### The change in volume per atom of platinum-doped crystals and selection of a candidate with the target value

A crystal with a change in volume per atom of 0.43 %, within 0.10 %, was searched for among 13 platinum-doped crystals. To this end, the change in volume per atom was computed with the unnamed code, using PBE, for one candidate at a time.

The distance to the site's neighbours of each candidate, as known from earlier calculations, is listed in the following table.

| candidate | crystal structure | defect | mean distance to neighbours (Å) |
|---|---|---|---|
| Ru | fcc | Pt-doped, cell of 27 atoms | 2.73 |
| LaNi2 | cubic Laves | Pt-doped, cell of 24 atoms | 2.67 |
| Ba3LiRu2O9 | P6_3/mmc | Pt-doped, cell of 30 atoms | 2.01 |
| AuIrMo6 | Pm-3 | Pt-doped, cell of 32 atoms | 2.80 |
| CoSi | CsCl type | Pt-doped, cell of 32 atoms | 2.53 |
| NiPdSi2 | P2_1/m | Pt-doped, cell of 32 atoms | 2.64 |
| Cu8Ag3AuSn4 | Cm | Pt-doped, cell of 32 atoms | 2.82 |
| Fe | I4/mmm | Pt-doped, cell of 32 atoms | 2.56 |
| Ti3Ir | Pm-3n | Pt-doped, cell of 32 atoms | 2.82 |
| CaRh2 | cubic Laves | Pt-doped, cell of 24 atoms | 2.70 |
| CuAu4 | R-3m | Pt-doped, cell of 35 atoms | 2.91 |
| MnFe2Ni9 | Cmmm | Pt-doped, cell of 24 atoms | 2.58 |
| Al4CuRu | P4/nmm | Pt-doped, cell of 24 atoms | 2.58 |

Candidates were selected with the help of earlier results for platinum-doped crystals, which show that a larger distance to the site's neighbours mostly coincides with a smaller change in volume per atom.

The search was started with Pt-doped Cu8Ag3AuSn4, giving -0.72 %. A crystal with a smaller distance to the site's neighbours was required, since the result was too low. For Pt-doped MnFe2Ni9, with 2.58 Å, the calculation yielded 2.17 %. Fitting a straight line to the last two results pointed to a distance to the site's neighbours of about 2.72 Å. Next was Pt-doped Ru, with 2.73 Å, the nearest available. Result: 0.42 %. With this value, the crystal sought was found, and no further candidates were examined.